**Setting the density of Pt3Rh (Cu3Au type) through the biaxial strain in the (001) plane**

This section determines, by calculation with r2SCAN-L in VASP, the biaxial strain in the (001) plane that gives Pt3Rh (Cu3Au type) a density of 18.40 g/cm³ to within 0.02 g/cm³. At settings other than -1.2, 0, +1.2 and +2.4 %, no runs could be done.

Starting at 0 %, one obtains 18.70 g/cm³.
It is known that stretching a crystal usually lowers its density. With the current value too high, the search therefore moves to +2.4 %, where the result is 18.40 g/cm³.
This lies within the tolerance, and the search ends after two runs.